**Which of the films with (001) faces that contain silicon has the target work function?**

Which of 10 films with (001) faces that contain silicon has a work function of 4.716 eV, within 0.050 eV? We calculate the work function one candidate at a time with PBEsol in VASP 6.6.1. The table below lists the mean nearest-neighbour distance for each candidate, taken from earlier calculations.

\begin{tabular}{lrrr}
\hline
candidate & crystal structure & film & mean nearest-neighbour distance (Å) \\
\hline
YbSi(001) & – & 8 Å, Si at the surface & 2.7120 \\
ZrSi2(001) & Cmcm & 9.1 Å & 2.5255 \\
Ru2SiGe(001) & P2\_1 & 9.5 Å & 2.3940 \\
NaSi2(001) & P4\_132 & 4.8 Å & 2.5564 \\
CoNi2PtSi4(001) & P2\_1/m & 7.7 Å & 2.3022 \\
CoSi(001) & P2\_13 & 6.6 Å & 2.2825 \\
Ti2WSi6(001) & C2/m & 9.1 Å & 2.5653 \\
Ti2MoSi6(001) & C222 & 19.4 Å & 2.5380 \\
NbIrSi(001) & Pnma & 14.5 Å & 2.4754 \\
TiTaSi4(001) & P2/c & 4.1 Å & 2.4438 \\
\hline
\end{tabular}

Earlier results for films with (001) faces that contain silicon show that those with a larger mean nearest-neighbour distance mostly have a smaller work function, which helps choose where to look next.

1. The search begins with Ti2MoSi6(001). Its work function is 3.757 eV.
2. Below the target. CoNi2PtSi4(001) has a smaller mean nearest-neighbour distance, 2.3022 Å, and gives 5.148 eV.
3. Drawing a straight line through the last two points, the target should sit at a mean nearest-neighbour distance near 2.3754 Å. The closest remaining candidate is Ru2SiGe(001) at 2.3940 Å, which gives 4.635 eV.

No candidate left to try has a mean nearest-neighbour distance between 2.3022 Å and 2.3940 Å, which is where the results so far and the search rule place the wanted crystal. The search therefore ends without finding it. For reference, the closest value was 4.635 eV, for Ru2SiGe(001).